We look for the biaxial strain in its plane at which GaSe (single layer) has a film height of 4.850 Å, within 0.006 Å, using PBEsol calculations in GPAW. Calculations are available only at the following settings: -1.2, 0, +1.2 and +2.4 %.

The first run, at +2.4 %, gives 4.726 Å. The opening run took the outermost setting and fell short of the target. This leaves a single direction open. Moving to 0 % gives 4.810 Å. The last two runs, joined by a straight line, point to about −1.1 %. The run at −1.2 %, the nearest setting, gives 4.852 Å. That falls within the tolerance, which ends the search. It took three runs in total.